# Which pressure gives LiI (rock salt) the mean nearest-neighbour distance we want

The question is at which pressure the mean nearest-neighbour distance of LiI (rock salt) reaches 2.9482 Å, within 0.0080 Å. I answered it with PBEsol calculations in VASP. At the moment the only settings I can compute are 0, 1.5, 3 and 6 GPa.

The first run, at 3 GPa, gives 2.8503 Å. The current value is too low. The relevant fact here is that pressure usually brings the atoms closer together. Following it, the next setting is 1.5 GPa. That run gives 2.8948 Å. From the last two runs, a linear estimate gives about −0.3 GPa. The closest available choice is 0 GPa. The result there is 2.9512 Å. This is close enough to 2.9482 Å. The search ends after three runs.

Below are all the runs I just described, in the order they were made.

\begin{tabular}{lr}
\hline
pressure (GPa) & mean nearest-neighbour distance (Å) \\
\hline
3 & 2.8503 \\
1.5 & 2.8948 \\
0 & 2.9512 \\
\hline
\end{tabular}